The question was at which pressure the minimum direct gap of SiO2 (rutile) reaches 8.7 eV, within 0.1 eV. I answered it with TASK calculations in GPAW. The crystal structures were relaxed with PBEsol before these calculations. The setup allows runs at 0, 4, 8 and 16 GPa, but not at any other setting.

First I tried 0 GPa and got 7.8 eV. After the first result came back too low at an end of the range, the search could only go one way. 4 GPa was next in line and returned 8.0 eV. Drawing a straight line through the last two results puts the target near 18.0 GPa, so I went to the closest setting, 16 GPa, and got 8.6 eV. Since that falls inside the tolerance, no further runs were needed. In total it took three runs.